# A target mean nearest-neighbour distance among crystals of space group P-3m1

A mean nearest-neighbour distance of 2.99 Å, within 0.03 Å, is wanted from one of 10 crystals of space group P-3m1. Calculations with LAK in VASP 6.6.1 test the candidates one after another.

The mean atomic mass is already known for each candidate.

```
candidate,mean atomic mass (u)
TiMoN2,43
SrAl2Ge2,57
ScAl2InO6,31
Sc2GaN3,34
SnPb2S3,105
Cd3SeO2,75
La2SO2,68
Lu2O3,80
Li2ScRhO4,28
YAl2Ge2,58
```

In crystals of space group P-3m1, a higher mean atomic mass tends to come with a larger mean nearest-neighbour distance. Earlier results show this, and it steers the next pick.

The first calculation, for YAl2Ge2, gives a mean nearest-neighbour distance of 2.64 Å. That is too low. So we take a crystal with a higher mean atomic mass: Lu2O3, at 80 u. It gives 2.21 Å. Lu2O3 breaks the rule, since its result moved away from the target. The mean atomic mass alone does not decide. We continue. Since the value is too low, the next candidate has a higher mean atomic mass. That is SnPb2S3, with 105 u. Its result is 3.01 Å. This is the crystal we looked for.